The target was a volume per atom of 23.6 Å³, within 0.2 Å³, for Ga3InTeSe3 (P3m1), to be reached by choosing the pressure. The calculations were done with PBE+D3(BJ) in the unnamed plane-wave code. The settings open to the runs were limited to 0, 1.5, 3 and 6 GPa.

The starting point was 0 GPa, where the value came out as 27.0 Å³. At this point the result was too high. It is known that pressure lowers the volume per atom, so the search moved to 3 GPa. This gave 24.8 Å³. A linear estimate from the last two runs put the target at about 4.6 GPa, so the next run was at 6 GPa, the closest setting available. It gave 23.5 Å³. That value was close enough to 23.6 Å³, and the search stopped there, having taken three runs.